Which of 8 crystals that contain phosphorus has an effective hole mass of 0.25 mₑ, within 0.01 mₑ? The effective hole mass is calculated for one candidate at a time, with RPBE+D3 in GPAW. The structures used here were obtained beforehand by relaxation with PBEsol. The following table lists the candidates together with their band gap, taken from earlier calculations.

| candidate | band gap (eV) |
|---|---|
| Al2Ga2SbAsP2 (P-4) | 1.115 |
| Al3Ga2In3As6P2 (Pm) | 0.940 |
| Al5Ga2InAs6P2 (Pm) | 1.371 |
| BP (wurtzite) | 1.151 |
| Al2AsP (Pm) | 1.389 |
| Al2Ga2SbAsP2 (C2) | 1.073 |
| Ca2MgP2H4O10 (P-1) | 5.935 |
| Al4SbAsP2 (I-4) | 1.273 |

A trend known from earlier results for crystals that contain phosphorus was used: a larger band gap mostly goes with a larger effective hole mass.

The calculation for the first candidate, Al4SbAsP2, yields 0.36 mₑ.

The last value lies above the target. Moving to a smaller band gap, Al2Ga2SbAsP2 (C2) (1.073 eV) is calculated, and 0.25 mₑ is obtained.

The target of 0.25 mₑ is matched within the tolerance by this crystal, and the search was closed after two runs.